The question for AlIn5N6 (P-4m2) is at which biaxial strain in the (001) plane its volume per atom reaches 14.63 Å³, within 0.01 Å³. We are answering it with PBEsol calculations in GPAW. We can carry out the calculations at 0, +0.75, +1.5 and +2.25 %, and at no other settings.

At 0 %, the starting point, the result is 14.50 Å³. So far the result is too low. Since stretching a crystal usually gives it more volume, we moved to +0.75 % next, and that gave 14.57 Å³. Drawing a straight line through the last two results puts the target near +1.39 %. We ran the closest available setting, +1.5 %, and got 14.63 Å³. This is close enough to the target of 14.63 Å³, and we stop after three runs.